There are 16 crystals of three elements to choose from. We want a band gap of 6.3 eV, with a tolerance of 0.2 eV. VASP 6.6.1 computes one candidate at a time with HSE06. A separate relaxation with r2SCAN gave the crystal structures.

We already know the mean atomic mass of every candidate. The table lists these values.

| candidate | mean atomic mass (u) |
|---|---|
| Al3Sb2As (Cmcm) | 66.56 |
| CdSnSb2 (Amm2) | 118.66 |
| YPtBi (half-Heusler) | 164.32 |
| Ni3PdB2 (Pm) | 50.69 |
| TaGaPt (half-Heusler) | 148.58 |
| Cd6Te5Se (Cmmm) | 115.95 |
| Cu5AgSn2 (Pmm2) | 82.88 |
| SnPb4Te5 (R-3m) | 158.55 |
| SnC3O8 (C2) | 23.56 |
| Zn3CdO4 (Pm-3m) | 46.57 |
| Li5Cl2F3 (R-3m) | 16.26 |
| LaSeF (P6_3/mmc) | 78.96 |
| Li2GeTe3 (Imm2) | 78.22 |
| In4SbAs3 (Cm) | 100.73 |
| AlBO3 (R-3c) | 17.16 |
| Ge2SnN4 (R3m) | 45.71 |

Earlier results for crystals of three elements show a pattern. Those with a higher mean atomic mass mostly have a smaller band gap. This guides the choice. The first candidate is TaGaPt. Its band gap comes out as 1.6 eV. Too low. The next candidate needs a lower mean atomic mass. We take Zn3CdO4, at 46.57 u. The result is 1.0 eV. The value for Zn3CdO4 moved further from the target. The tendency with mean atomic mass does not hold here. The search proceeds. As the value falls short of the target, a crystal with a lower mean atomic mass is chosen next. This is Li5Cl2F3, at 16.26 u, and the result is 6.2 eV. Target reached: Li5Cl2F3 gives 6.2 eV. In total, three runs were made.